I looked for the biaxial strain in the (0001) plane at which the strain normal to the plane of BeO (wurtzite) hits 0.208 % (tolerance 0.040 %), using r2SCAN in GPAW 26.7.0. Runs are only available at -1, -0.5, +0.5 and +1 %.

The first run, at +0.5 %, gives -0.188 %.
So far the result is too low. Because a crystal that is stretched in a plane usually gets thinner across it, the setting moves to -1 %, which gives 0.369 %.
A linear estimate from the last two runs points to about -0.57 %, so I ran the nearest setting, -0.5 %: 0.186 %.
Close enough to 0.208 %, so that ends the search after three runs.